**Worked example: which share of S replaced by Se yields the wanted band gap for SrS (rock salt)**

Problem: at which share of S replaced by Se does the band gap of SrS (rock salt) reach 3.43 eV, within 0.01 eV? We answer this with calculations using r2SCANh in VASP 6.6.1. The geometries used here come from an earlier relaxation with PBEsol. Runs are possible only at the settings 0, 25, 50, 75 and 100 %.

We begin at 25 %. The result is 3.34 eV.

We are below the target. To find the direction, we make a second run at 50 %. It yields 3.25 eV.

Going that way made things worse. So we go the other way, to 0 %, and obtain 3.42 eV.

This lies within the tolerance, so we are done.